**Tuning Ge2N2O (Cmc2_1) to a chosen minimum direct gap by varying the strain along [010] under uniaxial stress**

The question here is at which strain along [010] under uniaxial stress the minimum direct gap of Ge2N2O (Cmc2_1) reaches 4.56 eV, within 0.01 eV. We answer it with HSE06 calculations in the unnamed plane-wave code. We took structures that had already been relaxed with r2SCAN. Runs can be done at -2, -1, 0, +1 and +2 %, but not at any setting in between or beyond.

A first calculation at +2 % yields 4.49 eV. The first run used the setting at one end of the range, and its value came out too low. That leaves only settings on one side, so the next run uses 0 %. It gives 4.56 eV. This lies within the tolerance, and we stop here after two runs.